Aim of this series: the share of Sb replaced by Bi giving Cs5Sr2Sb3 (I4/mmm) a lattice parameter a of 5.99 Å within 0.01 Å, found from runs with PBE in VASP 6.6.1. The runs were limited to 0, 33.3, 66.7 and 100 %. No other settings were possible.

A first calculation at 100 % gave 6.09 Å.

The first run had used a setting at one end of the range, and its result was too high. Only settings on one side were left, so 66.7 % came next. It gave 6.05 Å.

The change went toward the target but did not reach it. A run further on, at 0 %, gave 5.99 Å.

The result lay within the tolerance, so the search stopped there.